The aim is to find the biaxial strain in the (001) plane at which the mean nearest-neighbour distance of Si2GeSn (Pmm2) reaches 2.472 Å, within 0.002 Å. This is determined by calculations with PET-OMAD-S in UPET. Runs are restricted to the settings 0, +1.5, +3 and +4.5 %.

Starting at 0 %, the calculation gives 2.445 Å. At this stage the result was too low. It is known that stretching a crystal usually moves its atoms apart. Accordingly, the search moved to +3 %, where the calculated value was 2.473 Å. This result lies within the tolerance, and the search ended. By interpolation between the calculated points, the setting for exactly 2.472 Å is about +2.89 %.